### Searching crystals of the WC type for a wanted elastic constant C13

Which of 11 crystals of the WC type has an elastic constant C13 of 42.4 GPa, within 6.0 GPa? To answer this, we run PBEsol calculations in VASP 6.6.1, one candidate at a time. The following table shows the volume per atom of the candidates, which earlier calculations provide.

<table>
<tr><th>candidate</th><th>volume per atom (Å³)</th></tr>
<tr><td>WN</td><td>10.10</td></tr>
<tr><td>TaP</td><td>15.50</td></tr>
<tr><td>TiS</td><td>14.32</td></tr>
<tr><td>VSe</td><td>14.99</td></tr>
<tr><td>SnS</td><td>23.23</td></tr>
<tr><td>WC</td><td>10.32</td></tr>
<tr><td>ZrSe</td><td>19.46</td></tr>
<tr><td>HfS</td><td>16.59</td></tr>
<tr><td>AlNi</td><td>12.19</td></tr>
<tr><td>FePd</td><td>13.21</td></tr>
<tr><td>LiPd</td><td>13.48</td></tr>
</table>

Earlier results for crystals of the WC type show that those with a larger volume per atom mostly have a lower elastic constant C13. I use this to guide the choice.

The first candidate is TiS, and its elastic constant C13 is 101.1 GPa.

To bring the result down, we look for a crystal with a larger volume per atom. HfS, at 16.59 Å³, gives 123.4 GPa.

With HfS, the result moves the wrong way, contrary to the rule of thumb. This shows that more than the volume per atom matters, so we keep searching. With the result above the target, we turn to a larger volume per atom. The candidate ZrSe has a volume per atom of 19.46 Å³ and gives 101.9 GPa.

Because the result is too high, we move to a larger volume per atom and choose SnS (23.23 Å³). Its result is 47.8 GPa.

The search stops here, after four runs, because this crystal meets the target closely enough.